## Which of the crystals of three elements has the maximum zone-centre phonon frequency without LO shift we want

Here is how I searched the 13 crystals of three elements for one with a maximum zone-centre phonon frequency without LO shift of 613.80 cm⁻¹, to within 20.00 cm⁻¹. Each maximum zone-centre phonon frequency without LO shift was calculated separately with HSE06 in the unnamed plane-wave code. For each candidate, the volume per atom is known from earlier calculations. Here they are:

```json
[
  {"candidate": "TiAl5Ir", "structure": "P4/mmm", "volume per atom (Å³)": 16.1},
  {"candidate": "Ta6RhIr", "structure": "Pm-3", "volume per atom (Å³)": 16.9},
  {"candidate": "InNiSn", "structure": "half-Heusler", "volume per atom (Å³)": 19.5},
  {"candidate": "Fe2NiSn", "structure": "F-43m", "volume per atom (Å³)": 13.7},
  {"candidate": "TaNbGe", "structure": "I4/mmm", "volume per atom (Å³)": 17.2},
  {"candidate": "YGaO3", "structure": "R-3c", "volume per atom (Å³)": 10.9},
  {"candidate": "V3WSi2", "structure": "Fmm2", "volume per atom (Å³)": 13.3},
  {"candidate": "NaAlTe2", "structure": "I-42d", "volume per atom (Å³)": 34.0},
  {"candidate": "HfTa3C4", "structure": "Pmmm", "volume per atom (Å³)": 11.3},
  {"candidate": "ScVN2", "structure": "R-3m", "volume per atom (Å³)": 9.6},
  {"candidate": "ZrHf2N", "structure": "Cmmm", "volume per atom (Å³)": 17.7},
  {"candidate": "MgGeP2", "structure": "I-42d", "volume per atom (Å³)": 22.0},
  {"candidate": "Cd2SnO4", "structure": "Pbam", "volume per atom (Å³)": 12.7}
]
```

The choice was guided by earlier results for crystals of three elements, where those with a larger volume per atom mostly have a lower maximum zone-centre phonon frequency without LO shift.

1. For ScVN2, the first one I calculated, the result was 674.01 cm⁻¹.
2. That is too high, so next I took a crystal with a larger volume per atom: HfTa3C4, whose volume per atom is 11.3 Å³. It gave 701.79 cm⁻¹.
3. The result for HfTa3C4 moved away from the target, against the rule of thumb, so the volume per atom is clearly not all that counts. I carried on with the search from there. Since the result was above the target, I moved to Fe2NiSn, with a larger volume per atom of 13.7 Å³, and got 230.03 cm⁻¹.
4. Being too low, the result pointed to a crystal with a smaller volume per atom. That was Cd2SnO4, at 12.7 Å³, with a result of 624.08 cm⁻¹.

This is therefore the crystal the search was meant to find, reached after four runs.